The aim of this search is to find the biaxial strain in the (100) plane at which the band gap of W2MoO9 (Cmmm) reaches 0.147 eV, within 0.007 eV. Each setting is checked by a calculation with PBEsol in VASP. No runs can be made between the listed settings, which are -3, -1.5, 0, +1.5 and +3 %.

Starting at 0 %, the workflow obtains 0.236 eV. Because the result is too high and one run cannot tell which way to go, -3 % is tried as a second setting, giving 0.293 eV. From the last two points, a linear estimate places the target at roughly +4.7 %. The run at +3 %, the closest setting on offer, returns 0.152 eV. The result is within the tolerance, so the workflow accepts it and stops the search.